Looking through crystals that contain aluminium for a given Young's modulus

Among 12 crystals that contain aluminium, I searched for one with a Young's modulus of 60.92 GPa, within 9.00 GPa. The calculations used SevenNet-l3i5+D3(BJ) in SevenNet, one candidate per run.

Earlier calculations give the mean nearest-neighbour distance of each candidate. Here they are:

| candidate | mean nearest-neighbour distance (Å) |
|---|---|
| Al3In5As4P4 (Cm) | 2.475 |
| AlIn4As4P (Cm) | 2.546 |
| LaAl2BiO6 (P4/mmm) | 2.046 |
| ScAl2InO6 (P-3m1) | 1.929 |
| Ca4Al6SO12 (I-43m) | 1.893 |
| AlInAs2 (I-42d) | 2.510 |
| YScAl2O6 (P-3m1) | 1.923 |
| LuScAl2O6 (P-3m1) | 1.919 |
| Al2GaB3N6 (Cm) | 1.611 |
| ScAl2GaN4 (P4mm) | 2.001 |
| Al4SbAs2P (Amm2) | 2.441 |
| AlIn2Sb3 (P3m1) | 2.744 |

The choice was guided by earlier results for crystals that contain aluminium. In those, a larger mean nearest-neighbour distance mostly came with a lower Young's modulus.

I started with AlIn2Sb3, which gives 35.99 GPa. The value is too low. Next came AlIn4As4P, with a smaller mean nearest-neighbour distance of 2.546 Å. That gives 66.31 GPa. So this is the crystal that meets 60.92 GPa.